Using PBEsol in FLEUR, the minimum direct gap of MgS (rock salt) is calculated at several values of the pressure until it comes to 4.978 eV, within 0.060 eV. The available settings are 0, 5, 10 and 15 GPa. Runs at other values are not possible.

Starting at 0 GPa, the value comes out as 3.707 eV. Next run: 5 GPa, which gives 4.171 eV. It was chosen because the first run used a setting at one end of the range and gave too low a value, so all remaining candidates lie on one side. A linear estimate through the two latest runs points to about 13.7 GPa. Taking the nearest setting, 15 GPa, we obtain 4.941 eV. Since this lies within the tolerance, the setting is accepted and the search ends.